We search 13 point defects in crystals that contain vanadium for a maximum gap near the Fermi level of 1.308 eV, within 0.100 eV, calculating one candidate at a time with HSE06 in the unnamed plane-wave code.

The table lists the distance to the site's neighbours of every candidate, taken from earlier calculations.

```
candidate  crystal structure                      defect  mean distance to neighbours (Å)
VAg3Te4                P-43m  Na-doped, cell of 32 atoms                             2.96
Mg2VO3                  Immm   S-doped, cell of 36 atoms                             2.31
LaVO4                 P2_1/c  Nb-doped, cell of 24 atoms                             1.84
MgVO3                   Cmcm   S-doped, cell of 40 atoms                             2.04
BiVO4               I4_1/amd   S-doped, cell of 36 atoms                             2.13
LuVO4                 I4_1/a                    12.5% Se                             2.27
Sr3V2O8                 R-3m   S-doped, cell of 52 atoms                             2.15
CaVO2                   C2/m  Ti-doped, cell of 32 atoms                             2.21
YVO4                  I4_1/a   P-doped, cell of 24 atoms                             2.17
Ca2VO3                  C2/m  Zr-doped, cell of 48 atoms                             2.29
CaV2O6                  C2/m  Se-doped, cell of 54 atoms                             2.17
Ta2VO6              P4_2/mnm   F-doped, cell of 36 atoms                             2.19
CaV2O5                  Pmmn   N-doped, cell of 32 atoms                             1.57
```

Earlier results for point defects in crystals that contain vanadium show that those with a larger distance to the site's neighbours mostly have a smaller maximum gap near the Fermi level. We use this to guide the choice.

We begin the search with S-doped Mg2VO3 and obtain 3.171 eV.

Since the value lies above the target, we move to a larger distance to the site's neighbours and take Na-doped VAg3Te4, at 2.96 Å. It yields 1.265 eV.

The result lies within the tolerance of the target, which makes this the crystal we seek.